Crystals that contain zinc: search by minimum direct gap

We search 11 crystals that contain zinc for a minimum direct gap of 2.0 eV within 0.2 eV, running revPBE in GPAW for one candidate after another. Before these calculations, all structures had been relaxed with PBEsol. The candidates and their known mean atomic masses are listed here.

```
candidate      structure  mean atomic mass (u)
Zn2CdO3           P6_3mc                  48.5
Mg3ZnF8             Cmmm                  24.2
ZnSnO3               R-3                  46.4
Ca3ZnF8             Cmmm                  28.1
ZnO             P4_2/mnm                  40.7
ZnTe         zinc blende                  96.5
Zn2Cd4Te5Se         Pmm2                 108.1
MgZn2O3             P3m1                  33.8
MgZnSi2O6             Cm                  24.2
Mg2ZnCdO4           C2/m                  36.3
ZrZnO3               R3c                  40.9
```

Among crystals that contain zinc, a higher mean atomic mass has mostly gone with a smaller minimum direct gap in earlier results. The search uses this to pick candidates.

For Zn2CdO3, the first candidate, the calculated minimum direct gap is 0.2 eV. Too low. The next candidate, Mg3ZnF8, has a lower mean atomic mass of 24.2 u and gives 6.0 eV. A linear estimate from the last two results points to a mean atomic mass near 41.0 u. The closest remaining candidate is ZrZnO3, at 40.9 u, with a result of 3.9 eV. A straight line through the last two results puts the target at a mean atomic mass of about 56.0 u. Of the remaining candidates, ZnSnO3 comes nearest (46.4 u) and gives 1.6 eV. The search was aimed at 2.0 eV and is now closed without a result. Going by the results and the rule used to pick candidates, the mean atomic mass should lie between 40.9 u and 46.4 u. No untried candidate sits in that interval. The best approach came from ZnSnO3, with 1.6 eV.